**Which of the crystals that contain germanium has the minimum direct gap we are after?**

This example shows how to search 13 crystals that contain germanium for a minimum direct gap of 1.33 eV, to within 0.10 eV, by calculating the minimum direct gap of one candidate at a time with r2SCAN+rVV10 in the unnamed plane-wave code. Here is the mean nearest-neighbour distance of each candidate, as found in earlier calculations.

```
candidate    structure  mean nearest-neighbour distance (Å)
GeS2            P6_222                                2.231
Sc2Ge2Se2S3       P3m1                                2.632
GeSn2Se2S         P3m1                                2.748
Ge3PbO8           Cmmm                                1.909
Ge3SnTe2Se2         Pm                                2.675
GeO2            P6_222                                1.726
HfTi2GeO8           Pm                                1.837
Ru2SiGe           P2_1                                2.408
HfGeSn2O8           Pm                                1.974
Ge2Sn2Se3S          Pm                                2.581
MgGe2SnO5         P3m1                                2.007
GeBiSb3S7         P3m1                                2.700
GeSe2           P6_222                                2.379
```

A helpful pattern from earlier results on crystals that contain germanium is that a larger mean nearest-neighbour distance usually comes with a smaller minimum direct gap. We follow it when choosing. The first candidate is Sc2Ge2Se2S3. Its minimum direct gap comes out as 1.01 eV. Since the value is too low, we look for a smaller mean nearest-neighbour distance. Ru2SiGe has 2.408 Å, and its result is 0.34 eV. This time the rule of thumb fails: Ru2SiGe is further from the target than before. So mean nearest-neighbour distance is not all that counts, and we keep going. Since the value is too low, we look for a smaller mean nearest-neighbour distance. GeS2 has 2.231 Å, and its result is 1.34 eV. This is close enough, so this crystal is our answer after three runs.